Among 8 crystals of space group C2/m, the search looks for one whose band gap comes to 1.9 eV, give or take 0.1 eV, calculating candidates one by one with PBE in GPAW 26.7.0. The crystal structures used here had previously been brought to equilibrium with PBEsol. Each candidate comes with a known mean atomic mass, collected in the table below.

```
candidate   mean atomic mass (u)
Co3NiIr2                   103.3
ZnSiO3                      28.3
MgHf4Al6Au                  91.4
ScAl3N4                     22.7
Hf4SnO10                    66.2
Na3ClF2                     23.7
Ru3OsP8                     61.8
Ga2In2SiO8                  40.4
```

The choice is guided by a trend seen in earlier results for crystals of space group C2/m: those with a higher mean atomic mass mostly have a smaller band gap. The first candidate is Ru3OsP8, and its band gap comes out at 0.5 eV. The result falls short, which calls for a crystal with a lower mean atomic mass. The choice falls on Ga2In2SiO8, at 40.4 u, and the calculation gives 1.9 eV. That is within the tolerance, so this crystal is the one the search was looking for, found after two runs.